Screening crystals that contain titanium by density

We now seek, among 13 crystals that contain titanium, a crystal with a density of 4.920 g/cm³, allowing 0.100 g/cm³. The density is obtained with PBE in VASP for one candidate after another.

The table below gives the mean atomic mass of each candidate, which is known beforehand.

| candidate | structure | mean atomic mass (u) |
|---|---|---|
| Ti5C | P-62m | 41.89 |
| TiB5 | F-43m | 16.99 |
| TiSi | rock salt | 37.98 |
| TiWSe3 | cubic perovskite | 93.72 |
| Ti3MoGe8 | C222 | 68.38 |
| TiAl | rock salt | 37.42 |
| TiW3C4 | Pm-3m | 80.93 |
| TiMoSi4 | Amm2 | 42.69 |
| Ti4RuC | P-6m2 | 50.76 |
| K2Ti | I4/mmm | 42.02 |
| SrTiO3 | R3m | 36.70 |
| Ti3SiN | Pm-3m | 37.14 |
| TiAl2 | Cmmm | 33.94 |

For crystals that contain titanium, previous results indicate that the mean atomic mass and the density tend to rise together, those with a higher mean atomic mass mostly having a higher density. We use this to pick candidates. For Ti5C, the first candidate, the calculation gives a density of 4.634 g/cm³. Since the value is too low, the next candidate is TiMoSi4, with a higher mean atomic mass of 42.69 u. Its result is 4.975 g/cm³. With this, the crystal that matches the target of 4.920 g/cm³ has been found.